**Tuning the lattice parameter a of Pt3Ge (C2/m) by pressure**

We want to find the pressure at which Pt3Ge (C2/m) has a lattice parameter a of 7.67 Å, within 0.01 Å. The runs are done with PBEsol, using Quantum ESPRESSO 7.5. The calculations are limited to a fixed set of settings, namely 0, 3, 6 and 12 GPa, and no values in between are available.

Starting at 0 GPa, we find 7.82 Å. The value so far is too high. Since pressure usually shortens the lattice parameters, the next setting should lie on the side this indicates, and so we take 6 GPa, which gives 7.74 Å. A straight line through the last two runs reaches the target at about 11.3 GPa. The nearest available setting is 12 GPa, and it gives 7.67 Å. This is within the tolerance, and the search is complete after three runs.

Set out in sequence, the runs just described are as follows.

```
pressure (GPa),a (Å)
0,7.82
6,7.74
12,7.67
```